The question is which share of Ag replaced by In brings the distance to the site's neighbours of Ag2O3 (Fdd2) to 2.1569 Å, within 0.0030 Å. Each run uses PBEsol in the unnamed plane-wave code. Runs can be made at 0, 8.33, 12.5 and 25 % and at no other settings.

Run one: 0 %, with 2.0077 Å. The first run sat at the edge of the settings and fell short. Only one side is left to try. 8.33 % comes next and yields 2.1513 Å.

Not far enough yet. Continuing to 12.5 % gives 2.1579 Å. This is within tolerance of the target, 2.1569 Å, and the search ends after three runs. Interpolation between the runs gives about 11.87 % for exactly 2.1569 Å.